CsRbH2 (P4/mmm): the biaxial strain in the (110) plane required for a given volume per atom

It was to be found at which biaxial strain in the (110) plane the volume per atom of CsRbH2 (P4/mmm) comes to 25.1 Å³, within 0.1 Å³. For this, calculations were run with AM05 in Quantum ESPRESSO. The settings at which runs are possible are limited to -2.4, -1.2, 0, +1.2 and +2.4 %.

The search was started at -1.2 %, where 24.8 Å³ was obtained.

It is known that stretching a crystal usually gives it more volume. With the current value too low, the search was therefore moved to 0 %, where 25.3 Å³ was found.

The target of 25.1 Å³ could not be met within the tolerance. It falls between the results for -1.2 % and 0 %, two neighbouring settings, and of these 0 % is closer, with 25.3 Å³. Interpolating linearly between the two results places the target at about -0.5 %.